Target: a mean nearest-neighbour distance of 2.0330 Å for ZnCdO2 (P3m1), within 0.0030 Å. Variable: share of Cd replaced by Mg. Method: MACE-MPA-0+D3(BJ) in MACE. The calculations can be done at 0, 25, 50, 75 and 100 % and at no other setting.

The search begins at 25 %, with a result of 2.0122 Å.

A second run is needed to find the direction, since the value is too low. At 75 % it gives 1.9869 Å.

The step went the wrong way. At 0 %, on the opposite side, the value is 2.0337 Å.

The tolerance is met. The search stops here.